## Matching a target formation energy within a set of crystals that contain aluminium

The question is which of 12 crystals that contain aluminium reaches a formation energy of -0.758 eV/atom within 0.040 eV/atom. Calculations with PBEsol in Quantum ESPRESSO address one candidate at a time. Previously calculated volumes per atom of the candidates are as follows.

| candidate | volume per atom (Å³) |
|---|---|
| Al2GaInSb2P2 (Cm) | 25.474 |
| Al2CdPd (Heusler) | 16.094 |
| AlBAsN (Pmm2) | 12.129 |
| Ti2AlMo (P4/mmm) | 15.650 |
| TiAlCoPt (Pmmm) | 13.467 |
| GaAlN2 (P4/mmm) | 8.887 |
| Ti3AlGe (Pm-3m) | 19.773 |
| Al4CoCu (P4/mmm) | 15.145 |
| Al4As3P (Cm) | 22.247 |
| Ti4Al2CN (P-3m1) | 13.239 |
| Al4In2Sb5N (P3m1) | 27.464 |
| ScAlCu2O4 (P-6m2) | 11.242 |

Earlier results for crystals that contain aluminium show that those with a larger volume per atom mostly have a higher formation energy. This guides the choice of candidates.

Candidate 1, Ti2AlMo: formation energy -0.349 eV/atom. Too high. Next is AlBAsN, with the smaller volume per atom of 12.129 Å³, giving -0.292 eV/atom. For AlBAsN the result moved the wrong way. This shows that volume per atom alone does not determine the outcome. The search continues. A candidate with a smaller volume per atom should bring the value down. The next one is GaAlN2, whose volume per atom is 8.887 Å³, and it gives -0.748 eV/atom. This crystal satisfies the search for -0.758 eV/atom. Total: three runs.